Here we search 14 films that contain arsenic for an ionisation energy of 4.71 eV. The tolerance is 0.03 eV. We calculate one candidate after the other with r2SCAN in GPAW.

The table below lists the band gap for every candidate, taken from earlier calculations.

```
candidate	crystal structure	film	band gap (eV)
Al2InBi2As(010)	Cm	6.7 Å	0.2
Al4Sb2AsP(010)	Cm	4.1 Å	2.1
In2AsP(11-20)	P3m1	4.2 Å	2.2
Al7As5P2(110)	–	14 Å, P at the surface	1.2
Al3SbAs2(11-20)	P3m1	8.3 Å	1.2
TaAs(100)	I4_1md	3.5 Å	0.2
AlInAs2(11-20)	R3m	8.4 Å	1.6
AlGaInAs3(010)	Imm2	8.2 Å	1.3
TaNbAsP(010)	Imm2	3.4 Å	0.2
GaAs(10-10)	wurtzite	3.4 Å	2.2
Ga4Sb3As(010)	Cm	10.6 Å	0.8
AlIn2As3(100)	I-4m2	8.4 Å	1.4
MgCdAsCl(11-20)	P3m1	4.4 Å	1.7
B3SbAs2(11-20)	P3m1	7.0 Å	0.6
```

We can lean on earlier results for films that contain arsenic. In those, crystals with a larger band gap mostly had a higher ionisation energy. The choice follows this trend.

The first candidate is B3SbAs2(11-20). Its ionisation energy comes out as 5.23 eV. We are above the target. So we look for a smaller band gap. Al2InBi2As(010), at 0.2 eV, gives 4.73 eV. So the search ends here, after two runs. This is the crystal we wanted.